### Searching crystals that contain lanthanum for a target volume per atom

We want to find, among 11 crystals that contain lanthanum, one with a volume per atom of 14.4 Å³, give or take 0.6 Å³. Candidates are calculated one after another with PBEsol in VASP 6.6.1. For every candidate, the mean atomic mass is known in advance and is listed below.

```
candidate	structure	mean atomic mass (u)
La4HfTi3O14	R-3m	50.1
LaCd	CsCl type	125.7
La4P3Te	Pm-3m	97.0
LaBiO3	P-3m1	79.2
LaTaO4	P2_1/c	64.0
La2YScO6	P-3m1	50.8
KLaTi2Se6	P4/mmm	74.8
La2AlFeS6	Fm-3m	55.3
LiLa2FeO6	R-3	43.7
LaScO3	R32	46.4
LaGdAs2O8	I-4m2	47.8
```

In earlier work on crystals that contain lanthanum, the volume per atom has generally been larger where the mean atomic mass is higher, so we pick candidates with that in mind.

Starting with KLaTi2Se6, the result is 24.2 Å³. Since the value is too high, a crystal with a lower mean atomic mass comes next. That is LiLa2FeO6, at 43.7 u, and it yields 11.0 Å³. The linear estimate from the last two results is a mean atomic mass of about 51.7 u. The closest remaining candidate is La2YScO6, at 50.8 u, which gives 15.8 Å³. From a straight line through the last two results, the mean atomic mass we want is about 48.7 u. The nearest remaining candidate is LaGdAs2O8 (47.8 u), giving 14.2 Å³. This crystal is the one sought, which ends the search after four runs.